Among 11 crystals that contain gadolinium, we look for one with a maximum atomic spin moment of 6.834 μB, to within 0.008 μB. Each candidate is calculated in turn with PBE, using the unnamed plane-wave code. For each candidate the volume per atom is known from earlier calculations, and the values are as follows.

| candidate | structure | volume per atom (Å³) |
|---|---|---|
| EuGdO2 | R3m | 20.0 |
| GdVO4 | I4_1/amd | 14.1 |
| GdYBi2 | R-3m | 32.3 |
| GdZnHgPt | F-43m | 20.5 |
| KGdIr2S6 | P4/mmm | 20.5 |
| GdScSi2 | Amm2 | 20.3 |
| Gd2O3 | P-3m1 | 14.5 |
| GdScO3 | P-3m1 | 12.8 |
| CeGd3O4 | Amm2 | 19.9 |
| KGdIr2Se6 | P4/mmm | 23.9 |
| GdLuO3 | Pnma | 14.1 |

In earlier results for crystals that contain gadolinium, the volume per atom and the maximum atomic spin moment mostly rise together: a larger volume per atom tends to come with a larger maximum atomic spin moment. This informs which candidate we take. Our first choice is GdZnHgPt. The result is 6.957 μB. We are above the target, so we move to a smaller volume per atom and take GdScO3 (12.8 Å³). The result is 6.741 μB. If we draw a straight line through the last two results, the target falls at a volume per atom of roughly 16.1 Å³. The closest candidate left is Gd2O3, at 14.5 Å³, which yields 6.775 μB. Too low. The next candidate, CeGd3O4, has a larger volume per atom of 19.9 Å³ and gives 6.832 μB. The search is complete after four runs, since this crystal meets the requirement.